**Finding the biaxial strain in the (001) plane that gives GaIn2Se3 (C2/m) a chosen volume per atom**

At which biaxial strain in the (001) plane does the volume per atom of GaIn2Se3 (C2/m) reach 25.24 Å³, to within 0.03 Å³? We answer this with PBE+D3(BJ) calculations in VASP. The set of possible settings is limited to -4.5, -3, -1.5 and 0 %.

We start at −4.5 % and obtain 25.50 Å³. Since the first run already used a setting at the edge of the range and gave too high a value, only one direction is left. The run with −3 % gives 25.26 Å³. This result is close enough to 25.24 Å³, so we stop here.